Among 10 crystals that contain oxygen, I looked for one with a band gap on the k-point mesh of 3.0 eV, give or take 0.1 eV. Each candidate was calculated separately with PBE+U in VASP 6.6.1. Gaps under 0.1 eV are given as zero.

The table below lists the formation energy of each candidate, as known from earlier calculations.

\begin{tabular}{lrr}
\hline
candidate & structure & formation energy (eV/atom) \\
\hline
Mg3Fe9O16 & C222 & -2.001 \\
SrMn4Cr3O12 & Im-3 & -2.110 \\
Sm3FeO6 & Cmc2\_1 & -3.346 \\
MnPb2Sb6O18 & R3m & -1.805 \\
BaV2O6 & C222 & -2.707 \\
Rb2V2O5F2 & C2/c & -2.600 \\
Ba3VCuO6 & C2/c & -2.567 \\
SrMnC2O6 & R-3m & -2.297 \\
Rb5Mn2FeO6 & I-42d & -1.610 \\
Rb2Cr6O13 & C2/m & -1.989 \\
\hline
\end{tabular}

The earlier results for crystals that contain oxygen point to a trend: a higher formation energy mostly goes along with a smaller band gap on the k-point mesh. That's what guides the choice here. I started with Rb2Cr6O13, which gives 0.0 eV. Since the result is below the target, I picked a crystal with a lower formation energy, Sm3FeO6 with −3.346 eV/atom, and got 2.9 eV. This one meets the target of 3.0 eV, so the search ends here after two runs.